Finding the strain along [001] under uniaxial stress that gives Ni3Sb (Pmmn) the right density

This search looks for the strain along [001] under uniaxial stress that brings the density of Ni3Sb (Pmmn) to 9.47 g/cm³, to within 0.01 g/cm³, using PBE in VASP. Because runs can only be performed at -2, -1, 0, +1 and +2 %, the question comes down to choosing among these settings.

The first run, at 0 %, gives 9.53 g/cm³.

So far the result is too high. Physics offers a guide here: stretching a crystal usually lowers its density. Following that hint, the next run uses +2 % and yields 9.47 g/cm³. With that, the target of 9.47 g/cm³ is met within the tolerance, and two runs turned out to be enough.